This search looks for the biaxial strain in the (010) plane that brings the mean nearest-neighbour distance of Si3SnO8 (Immm) to 1.818 Å within 0.003 Å, using VASP with PBEsol. The set of settings that can be run is fixed to -3, -1.5, 0, +1.5 and +3 %.

We start at 0 % and get 1.804 Å.

The result so far is too low. Since stretching a crystal usually moves its atoms apart, the next run moves to +3 %, which gives 1.825 Å.

The last two results, joined by a straight line, point to about +2.0 %. Running at the nearest available setting, +1.5 %, gives 1.816 Å.

Since the value is within the tolerance, the workflow stops at this point.